**Screening crystals of three elements by minimum direct gap**

We have been working through 9 crystals of three elements to find one with a minimum direct gap of 0.782 eV, within 0.100 eV, by calculating the minimum direct gap of each candidate in turn with G0W0@PBE in VASP. Structural relaxation had already been carried out with PBEsol before these values were calculated. The following table lists the candidates together with their mean atomic mass, known in advance.

| candidate | structure | mean atomic mass (u) |
|---|---|---|
| Sr2RuH6 | Fm-3m | 31 |
| CuAgBr2 | P-4m2 | 83 |
| KNa2Cl3 | Immm | 32 |
| HfPdPb | half-Heusler | 164 |
| Mg2SeS | R-3m | 40 |
| MgHgTe2 | R3m | 120 |
| GaInO3 | P6_3/mmc | 47 |
| Cu2CN2 | I4/mmm | 33 |
| Al3Sb2As | P3m1 | 67 |

Within crystals of three elements, earlier results show the mean atomic mass and the minimum direct gap moving in opposite directions for the most part, with a higher mean atomic mass mostly meaning a smaller minimum direct gap, and this informed the order of the search.

The first candidate was Sr2RuH6, whose minimum direct gap came out as 3.630 eV.

This is too high, so we turned next to a crystal with a higher mean atomic mass, namely CuAgBr2, whose mean atomic mass is 83 u. It gave 1.069 eV.

With the value above the target, we moved to MgHgTe2, whose mean atomic mass of 120 u is higher, and found 0.834 eV.

That matches the target of 0.782 eV, and the search was complete.